Determination of the thickness of a film with (11-20) faces at which CoAg (R-3m) reaches a specified surface energy

At which thickness of a film with (11-20) faces does the surface energy of CoAg (R-3m) come to 1.376 J/m², to within 0.006 J/m²? Calculations with PBEsol in Quantum ESPRESSO 7.5 are used to answer this. Calculations are available only at the following settings: 4, 5.3, 6.7 and 8 Å.

The search begins at 6.7 Å, where the result is 1.387 J/m².
As the result exceeds the target and the direction of change is not yet known, a further run follows at 5.3 Å, giving 1.432 J/m².
The last step moved the value away from the target, so the next run is made on the other side, at 8 Å. It gives 1.373 J/m².
This value meets the target of 1.376 J/m² within the tolerance, which concludes the search.